I looked for the biaxial strain in the (0001) plane at which LuYO3 (P3m1) has a strain normal to the plane of -1.5 %, allowing 0.3 % either way, and used LAK in VASP 6.6.1 for every run. Runs can be done at -3, -1.5, +1.5 and +3 % and at no other setting.

I began with a run at +3 % and got -3.3 %.

The current value is too low. A crystal that is stretched in a plane usually gets thinner across it, so I chose +1.5 % as the next setting. It gave -1.6 %.

Since this lies within the tolerance, no further runs were needed. The search took two runs in total.